To find which of 10 crystals of space group P6_3mc reaches a lattice parameter a of 3.3425 Å within 0.0500 Å, the lattice parameter a is calculated for one candidate after another with AM05 in VASP 6.6.1.

The mean atomic mass of each candidate is already known and is listed below.

```
candidate  mean atomic mass (u)
ZnTe                      96.49
LuPdGe                   118.01
NaSnP                     57.56
CrRuCN                    44.77
ZrSiC2                    35.83
TiC                       29.94
LuAuGe                   148.19
ZrC                       51.62
TiSiC2                    24.99
HfC                       95.25
```

The choice follows a trend seen in earlier results for crystals of space group P6_3mc: where the mean atomic mass is higher, the lattice parameter a is mostly larger. The search starts with LuPdGe, which gives 4.3543 Å. To bring the value down, ZrSiC2 is taken next, with a lower mean atomic mass of 35.83 u. It gives 3.3533 Å. This crystal meets the criterion, so no further candidates are checked.